# Choice of the share of As replaced by P for a prescribed band gap of Al4SbAs3 (Pmm2)

Calculations with PBE (VASP 6.6.1) are used to find the share of As replaced by P that brings the band gap of Al4SbAs3 (Pmm2) to 0.601 eV, within 0.020 eV. Calculations are available only at the following settings: 0, 33.3, 66.7 and 100 %.

Starting at 33.3 %, the calculation returns 0.749 eV.

The value exceeds the target, and the direction of change is not yet known. A run at 66.7 % gives 0.595 eV. As this is within tolerance of the target value, no further runs are needed.